This search goes through 9 films that contain antimony to find one with an ionisation energy of 4.51 eV, within 0.04 eV. The ionisation energy is calculated with PBE in GPAW, one candidate at a time.

The table below collects the mean nearest-neighbour distance for all candidates, known from earlier calculations.

| candidate | crystal structure | film | mean nearest-neighbour distance (Å) |
|---|---|---|---|
| Ga5Sb2As3(100) | C2 | 9.4 Å | 2.564 |
| Ga2BiSb(110) | I-42d | 4.5 Å | 2.680 |
| AlGaSbAs(11-20) | P3m1 | 6.3 Å | 2.520 |
| BSb(110) | zinc blende | 3.7 Å | 2.193 |
| Ga3SbAs2(010) | Imm2 | 18.8 Å | 2.526 |
| In2SbP(11-20) | – | 9 Å, Sb at the surface | 2.637 |
| BaCd2Sb2(10-11) | P-3m1 | 7.5 Å | 2.964 |
| Ga3Sb2As(010) | Imm2 | 12.9 Å | 2.561 |
| NaZnSb(100) | P4/nmm | 6.7 Å | 2.839 |

Among films that contain antimony, those with a larger mean nearest-neighbour distance have mostly shown a lower ionisation energy in earlier results. That rule guides the choice here.

1. To start, we calculate NaZnSb(100) and obtain 3.60 eV.
2. Because the result is too low, we choose Ga3SbAs2(010), whose mean nearest-neighbour distance of 2.526 Å is smaller. Its result is 4.59 eV.
3. Using a straight line through the two latest results, the estimate is a mean nearest-neighbour distance of about 2.551 Å. Of the candidates left, Ga3Sb2As(010) (2.561 Å) is closest, and its result is 4.58 eV.
4. Because the result is too high, we choose Ga5Sb2As3(100), whose mean nearest-neighbour distance of 2.564 Å is larger. Its result is 4.54 eV.

This crystal matches the target, which ends the search after four runs.